### Screening crystals that contain yttrium for a target effective electron mass

I looked for an effective electron mass of 0.242 mₑ, within 0.030 mₑ, among 14 crystals that contain yttrium. Each candidate was calculated in turn, using PBEsol in VASP 6.6.1. I didn't relax the structures with the method used here. They had been relaxed with PBE beforehand. The table lists the band gap of every candidate. These values come from earlier calculations.

| candidate | structure | band gap (eV) |
|---|---|---|
| YSc2Al2GaN6 | C2 | 1.13 |
| YAlGa4N6 | Cm | 1.94 |
| YSc2AlIn2N6 | C2 | 1.52 |
| Y2ScAlN4 | P-42m | 0.83 |
| Y3GaO6 | R3 | 3.97 |
| YSc2GaN4 | R3m | 0.47 |
| YGaO3 | R3c | 3.34 |
| Y2SiGeO7 | Pm | 4.07 |
| Y2ZrHgO6 | P2_1/c | 2.33 |
| Y2ScAlO6 | Fm-3m | 2.53 |
| Y2ScInN4 | R3m | 0.80 |
| YSc4Ga2InN8 | C222 | 1.14 |
| YAlO3 | C2/m | 3.92 |
| LuYSe2F2 | R-3m | 1.78 |

The choice follows a trend seen for crystals that contain yttrium: where the band gap is larger, the effective electron mass is mostly larger too.

The first candidate was Y2SiGeO7. Its effective electron mass came out at 0.493 mₑ. Too high. Next was Y2ScAlO6, with a smaller band gap of 2.53 eV. The result was 0.491 mₑ. That is too high, so I picked a crystal with a smaller band gap: YSc4Ga2InN8, at 1.14 eV. It gave 0.241 mₑ. This one fits, so I stopped here.